Which of 8 crystals of space group Pm-3m has a mean nearest-neighbour distance of 2.97 Å, within 0.04 Å? The mean nearest-neighbour distance is calculated with PET-OMAD-S in UPET, one candidate at a time.

The candidates and their known mean atomic mass are as follows.

| candidate | mean atomic mass (u) |
|---|---|
| Ge5As3 | 73 |
| SrMg3Se4 | 60 |
| Cs4ClF3 | 78 |
| La4SbAs3 | 113 |
| YIn3N4 | 61 |
| TiNb3C4 | 47 |
| ScZr3N4 | 47 |
| CsK3I4 | 95 |

Within crystals of space group Pm-3m, earlier results show mean atomic mass and mean nearest-neighbour distance mostly rising together, a higher mean atomic mass with a larger mean nearest-neighbour distance. This guides the search.

Starting with YIn3N4 gives a mean nearest-neighbour distance of 2.36 Å. The value lies below the target, so CsK3I4 is chosen for its higher mean atomic mass, 95 u. It yields 3.61 Å. Following a linear estimate, the target should lie at a mean atomic mass of about 78 u. No remaining crystal is closer to this than Cs4ClF3, at 78 u. Its result is 3.15 Å. Drawing a straight line through the two most recent results points to a mean atomic mass of roughly 71 u. Among the candidates left, Ge5As3 lies closest, at 73 u, and its calculation returned 2.67 Å. No candidate was found for the target of 2.97 Å. The expected mean atomic mass lies between 73 u and 78 u, as set by the results and the search rule, and no untried candidate has a value there. Cs4ClF3 came closest, with 3.15 Å.